## Matching a target change in volume per atom within bismuth-doped crystals

From 13 bismuth-doped crystals, find one with a change in volume per atom of 3.118 %, to within 0.100 %. Candidates are calculated singly with HSE06 in the unnamed plane-wave code.

From earlier calculations, the candidates have the distances to the site's neighbours shown in the table.

| candidate | crystal structure | defect | mean distance to neighbours (Å) |
|---|---|---|---|
| SiS2 | I-42d | Bi-doped, cell of 48 atoms | 2.57 |
| BeSe | zinc blende | Bi-doped, cell of 54 atoms | 2.72 |
| CdSe | rock salt | Bi-doped, cell of 32 atoms | 2.89 |
| Ir5Sn7 | I4mm | Bi-doped, cell of 36 atoms | 2.75 |
| Si | Cmcm | Bi-doped, cell of 60 atoms | 2.65 |
| CdSiP2 | I-42d | Bi-doped, cell of 40 atoms | 2.76 |
| Al2O3 | R-3c | Bi-doped, cell of 70 atoms | 2.25 |
| ScInTe2 | R3m | Bi-doped, cell of 28 atoms | 3.03 |
| In2O3 | R-3c | Bi-doped, cell of 40 atoms | 2.33 |
| In4CuAg3Te8 | P-4 | Bi-doped, cell of 32 atoms | 2.83 |
| RuO2 | Pa-3 | Bi-doped, cell of 24 atoms | 2.22 |
| CaCuO2 | P4/mmm | Bi-doped, cell of 32 atoms | 2.49 |
| Al | fcc | Bi-doped, cell of 36 atoms | 3.01 |

Among bismuth-doped crystals, a larger distance to the site's neighbours has mostly gone with a smaller change in volume per atom in earlier results, so the search uses this as a guide.

The search begins with Bi-doped In2O3, which gives 1.681 %.

That is too low, so a crystal with a smaller distance to the site's neighbours comes next: Bi-doped RuO2, with a distance to the site's neighbours of 2.22 Å. It gives 6.053 %.

A straight line through the last two results puts the target at a distance to the site's neighbours of about 2.29 Å. Of the crystals left, Bi-doped Al2O3 comes nearest (2.25 Å) and gives 3.107 %.

After three runs, Bi-doped Al2O3 gives 3.107 % and so meets the target of 3.118 %.